**Solving for biaxial strain in the (11-20) plane: the density of ScZnInO4 (R3m)**

For ScZnInO4 (R3m), we search for the biaxial strain in the (11-20) plane at which the density equals 5.275 g/cm³ within 0.006 g/cm³. All runs use r2SCAN in VASP. Runs are possible at 0, +0.75, +1.5 and +2.25 %, and at no other setting.

The search begins at 0 %, which gives 5.403 g/cm³.

The current result is too high. We use the fact that stretching a crystal usually lowers its density and choose +1.5 % as the next setting. This run gives 5.320 g/cm³.

The linear estimate from the last two runs points to about +2.31 %. We run at +2.25 %, the closest available setting, and obtain 5.278 g/cm³.

We accept this result, since it falls within the tolerance around the target 5.275 g/cm³. The search ends after three runs.

The table lists every run described above, in the order in which we make them.

| strain (%) | density (g/cm³) |
|---|---|
| 0 | 5.403 |
| 1.5 | 5.320 |
| 2.25 | 5.278 |